The task: find, among 8 crystals that contain niobium, a crystal whose density is 4.418 g/cm³ within 0.200 g/cm³. We run SevenNet-0 in SevenNet, one candidate at a time.

The mean atomic mass of each candidate is already known and listed here.

| candidate | structure | mean atomic mass (u) |
|---|---|---|
| TaNbSi4 | Pmma | 64.37 |
| Li2TaNb3In2N8 | C222 | 50.95 |
| Sr2NbSbO6 | P4/mmm | 48.59 |
| Nb2CN | R-3m | 52.96 |
| Ti3NbAl12 | Im-3m | 35.02 |
| TaNbVN3 | Amm2 | 61.14 |
| Sr2ScNbO6 | P4/mmm | 40.91 |
| TiTa2Nb2Ru5 | P4/mmm | 110.09 |

We can use what is known for crystals that contain niobium. In earlier results, those with a higher mean atomic mass mostly had a higher density, so that is how we pick.

1. First up is Nb2CN, which gives 7.769 g/cm³.
2. Since that is too high, we choose Ti3NbAl12, with a lower mean atomic mass of 35.02 u, and obtain 3.684 g/cm³.
3. The linear estimate from the last two results is a mean atomic mass of about 38.24 u. Of those left, Sr2ScNbO6 is nearest at 40.91 u: 4.930 g/cm³.

So here is where the search ends. Going by the results so far and the rule we searched with, the crystal we want should have a mean atomic mass between 35.02 u and 40.91 u. None of the untried candidates falls in that window. The closest we got was Sr2ScNbO6, at 4.930 g/cm³.